## Finding the strain along [110] under uniaxial stress that gives V3Ge (Pm-3n) the right mean nearest-neighbour distance

At what strain along [110] under uniaxial stress does V3Ge (Pm-3n) arrive at a mean nearest-neighbour distance of 2.4164 Å, give or take 0.0006 Å? The search below answers this with vdW-DF3-opt1 calculations in Quantum ESPRESSO. Because runs can only be performed at 0, +0.5, +1 and +1.5 %, the question comes down to choosing among these settings.

The search begins at 0 %, where the result is 2.4243 Å. The search began at the edge of the range, where the result turned out too high. That narrowed the options to settings on one side only, and the following run, with +1 %, gives 2.4137 Å.

The target lies between the results at 0 % and +1 %, so the next run is made at +0.5 %, which falls between the two. It gives 2.4164 Å. This is within the tolerance of the target value, so no further runs are needed.